This entry determines the share of Mn replaced by Re at which Mn2Al (I4/mmm) attains a mean nearest-neighbour distance of 2.5625 Å, within a tolerance of 0.0100 Å. The calculations use SOGGA and were run in VASP 6.6.1. Calculations can be performed only at the following settings: 0, 25, 50, 75 and 100 %.

At 50 %, the starting point, the result is 2.4874 Å. Being too low, this value calls for a second run, since the direction of change cannot be inferred from one result. At 75 % the value is 2.5596 Å. The result is thus close enough to the target, and the search is complete after two runs.